The aim is to identify, among 14 crystals of space group I4/mmm that contain selenium, one whose volume per atom equals 28.64 Å³ within 0.50 Å³. Each candidate is calculated separately in VASP 6.6.1 using PBE.

The values of the mean atomic mass, known beforehand for all candidates, are given in the table below.

| candidate | mean atomic mass (u) |
|---|---|
| Be3CdSe4 | 56.92 |
| Mg2Se | 42.53 |
| Be2Se | 32.33 |
| Nb2PdSe5 | 85.89 |
| Sb2Se3 | 96.09 |
| SbSe2 | 93.23 |
| Zr2VSe3 | 78.38 |
| Bi2Se3 | 130.97 |
| Al3SiSe4 | 53.11 |
| Ca2Se | 53.04 |
| Pb5Te2Se3 | 152.81 |
| SiSn2Se4 | 83.06 |
| Sn4Se3S | 92.98 |
| SbSe3 | 89.67 |

Previous results for crystals of space group I4/mmm that contain selenium suggest that the volume per atom is mostly larger when the mean atomic mass is higher, and the candidates are chosen accordingly. The initial calculation, for Pb5Te2Se3, returns 32.29 Å³. That is too high, so the next candidate has a lower mean atomic mass: Bi2Se3, at 130.97 u. It gives 31.09 Å³. Linear estimation from the two latest results points to a mean atomic mass near 86.38 u. The remaining candidate closest to this is Nb2PdSe5 (85.89 u), for which the result is 18.42 Å³. Too low. The search turns to Sb2Se3, whose mean atomic mass of 96.09 u is higher, and finds 27.83 Å³. The search ends here without a match. Judging by the results obtained so far and by the rule that guided the search, the crystal sought should have a mean atomic mass between 96.09 u and 130.97 u, yet none of the candidates not yet computed falls within that interval. The closest value found was that of Sb2Se3, at 27.83 Å³.